Screening crystals that contain tin for a target bulk modulus

Which of 11 crystals that contain tin has a bulk modulus of 78 GPa, within 1 GPa? The bulk modulus is calculated for one candidate at a time with GFN1-xTB in tblite. Known values of mean nearest-neighbour distance, from earlier calculations, are collected in the table below for all candidates.

<table>
<tr><th>candidate</th><th>structure</th><th>mean nearest-neighbour distance (Å)</th></tr>
<tr><td>Si3Ge4Sn2C</td><td>R3m</td><td>2.39</td></tr>
<tr><td>Si9Sn</td><td>R3m</td><td>2.43</td></tr>
<tr><td>Si2GeSn3</td><td>P3m1</td><td>2.53</td></tr>
<tr><td>Ge7Sn5</td><td>P3</td><td>2.54</td></tr>
<tr><td>Si5Ge2Sn</td><td>Pm</td><td>2.44</td></tr>
<tr><td>Si4SnC5</td><td>Imm2</td><td>1.92</td></tr>
<tr><td>Ge5Sn7</td><td>Pmm2</td><td>2.63</td></tr>
<tr><td>Si2Ge3Sn6Pb</td><td>C2</td><td>2.64</td></tr>
<tr><td>Si5GeSn2</td><td>P3m1</td><td>2.48</td></tr>
<tr><td>Si3Ge5Sn2</td><td>Imm2</td><td>2.47</td></tr>
<tr><td>Si5Ge2Sn2C</td><td>Cm</td><td>2.26</td></tr>
</table>

In earlier results for crystals that contain tin, those with a larger mean nearest-neighbour distance were mostly the ones with a lower bulk modulus. This is used to pick the next candidate.

First comes Si5GeSn2, whose bulk modulus comes out as 67 GPa. Since the result is too low, the next candidate has a smaller mean nearest-neighbour distance. Si9Sn, with 2.43 Å, gives 79 GPa. This is the crystal that was looked for, and the search ends here.